# Finding the pressure that gives SnSeS (P3m1) a wanted lattice parameter c

For SnSeS (P3m1) I look for the pressure that brings the lattice parameter c to 5.54 Å within 0.02 Å. The runs are PBE+D3(BJ) calculations done in VASP 6.6.1. Calculations can be done at 0, 1, 2, 3 and 4 GPa and at no other settings.

Beginning with 0 GPa, I get 5.91 Å. Because pressure usually shortens the lattice parameters, a value that is too high tells me which side to search. I choose 2 GPa and obtain 5.67 Å.

From the last two runs, a straight line points to about 3.1 GPa. At 3 GPa, the nearest available setting, the result is 5.60 Å. A linear estimate from the last two runs puts the target near 3.9 GPa. I run at 4 GPa, the closest available setting, and get 5.53 Å. This result lies close enough to 5.54 Å, and the search ends after four runs.

All runs mentioned above appear in the following table in the order of their making.

<table>
<tr><th>pressure (GPa)</th><th>c (Å)</th></tr>
<tr><td>0</td><td>5.91</td></tr>
<tr><td>2</td><td>5.67</td></tr>
<tr><td>3</td><td>5.60</td></tr>
<tr><td>4</td><td>5.53</td></tr>
</table>